The question was which of 12 crystals of space group Cm would give a formation energy of −1.30 eV/atom, with a tolerance of 0.08 eV/atom. Candidates were calculated one after the other with SevenNet-l3i5 in SevenNet. The table below gives the volume per atom for each candidate, taken from calculations made earlier.

```
candidate,volume per atom (Å³)
Cd2Hg2SeS3,27.58
Sc3ZrHf4Si4Ge4,18.27
AlGa2InSb4,31.42
Al3Ga2InAs6,24.68
Sc4AlGaN6,12.70
Ge2Bi2Te4S,33.55
Si7Ge3,21.33
CuAgGeTe3,29.89
Zn6Al3GaO12,11.07
AlGa3In2Sb6,32.17
Si2GeSn,25.01
Zn3Al2GaIn3O12,11.81
```

Earlier results for crystals of space group Cm showed that those with a larger volume per atom mostly had a higher formation energy, and this guided the choice of candidates.

1. First, Si2GeSn was calculated, giving a formation energy of 0.15 eV/atom.
2. Because the last result was too high, Zn6Al3GaO12, with a smaller volume per atom of 11.07 Å³, was calculated next and gave −1.95 eV/atom.
3. A straight line through the last two results put the target at a volume per atom of about 15.38 Å³. Of the candidates left, Sc4AlGaN6 came nearest, at 12.70 Å³, and it gave −1.45 eV/atom.
4. Since the value was too low, the next candidate had a larger volume per atom. This was Sc3ZrHf4Si4Ge4, with a volume per atom of 18.27 Å³, and it gave −0.78 eV/atom.

At this point the search was ended. The results gathered over four runs and the rule behind the search indicated a volume per atom between 12.70 Å³ and 18.27 Å³ for the wanted crystal, but no candidate that had not yet been tried lay there. The closest value recorded was −1.45 eV/atom, found for Sc4AlGaN6.